For PtSi (Pnma), the aim is to find the share of Pt replaced by Pd at which the longitudinal speed of sound becomes 5.384 km/s, within 0.050 km/s. This was done with r2SCAN, using the unnamed code. I should say that runs are possible at 0, 25, 50, 75 and 100 % and at nothing in between.

The first setting tried was 0 %, and it gave 4.857 km/s. Next comes 50 %, with a result of 5.299 km/s. The reason for this choice is that the first run, at an end of the available settings, gave a value that was too low, which leaves only one side open. That step went the right way but not far enough, so the next run was at 75 %, further on. It gave 5.527 km/s. So no available setting works here. The results for the neighbouring settings 50 % and 75 % bracket 5.384 km/s, but both miss the tolerance. 50 % is the closer one, giving 5.299 km/s. If we join the two results with a straight line, it reaches 5.384 km/s at about 59 %.